# Screening crystals that contain magnesium for a target density

Using AM05 in SIESTA 5.4.2, we calculate the density of 8 crystals that contain magnesium one by one until we find a density of 5.061 g/cm³ within 0.040 g/cm³. The mean atomic mass is already known for every candidate and is listed below.

| candidate | mean atomic mass (u) |
|---|---|
| MgSnN2 (R3m) | 42.8 |
| KMgScN2 (P-4m2) | 27.3 |
| MgBi2O6 (C2/m) | 59.8 |
| Mg2TaAlO6 (Fm-3m) | 35.3 |
| Mg2Zn2SiSnO8 (Imm2) | 32.4 |
| MgZn2O3 (C222) | 33.8 |
| MgZn4O5 (I-4m2) | 36.6 |
| Mg3Hg4Se5S2 (R3m) | 95.3 |

In earlier work on crystals that contain magnesium, crystals with a higher mean atomic mass mostly had a higher density. We rely on this trend, within crystals that contain magnesium, to pick the next candidate.

The first candidate is Mg2TaAlO6, and its density comes out as 5.352 g/cm³. The value exceeds the target, so Mg2Zn2SiSnO8, with a lower mean atomic mass of 32.4 u, comes next and gives 5.042 g/cm³. The calculation for Mg2Zn2SiSnO8 gives 5.042 g/cm³, which meets the target of 5.061 g/cm³, after two runs.